The question is at which pressure the mean nearest-neighbour distance of ZrTi3Nb2N6 (P3m1) reaches 2.1477 Å, within 0.0010 Å. We answer it with r2SCAN calculations in VASP 6.6.1. Runs exist for 0, 4, 8 and 12 GPa. Those are the only settings we can pick from.

At 12 GPa, the first calculation comes out at 2.1293 Å. The value so far is too low. We know that pressure usually brings the atoms closer together, so the next setting should lie on the side that corrects this. That points to 4 GPa, which gives 2.1471 Å. That's close enough to 2.1477 Å: 4 GPa gives 2.1471 Å, and we needed two runs.